Finding the pressure that gives Ba2TiSnO6 (P4/mmm) a chosen band gap

We want to find the pressure at which the band gap of Ba2TiSnO6 (P4/mmm) comes to 1.915 eV, to within 0.008 eV, and use PBE calculations in the unnamed code for this purpose. Runs exist for 0, 3, 6, 9 and 12 GPa and for no other settings, so the question has to be answered on this grid.

A first calculation at 0 GPa yields 1.810 eV.
Since the first run, made at the end of the range, gave a value that was too low, every setting that could raise it lies on the same side. We take 3 GPa next and find 1.890 eV.
We continue in the same direction to 9 GPa, since the last step did not go far enough, and obtain 1.967 eV.
A straight line through the last two runs reaches the target at about 4.9 GPa. The nearest setting available is 6 GPa, which gives 1.929 eV.
At this point the target of 1.915 eV is bracketed by the neighbouring settings 3 GPa and 6 GPa, yet both results still miss the tolerance. The closest result belongs to 6 GPa, namely 1.929 eV. If we join the two results by a straight line, it crosses the target at about 4.9 GPa.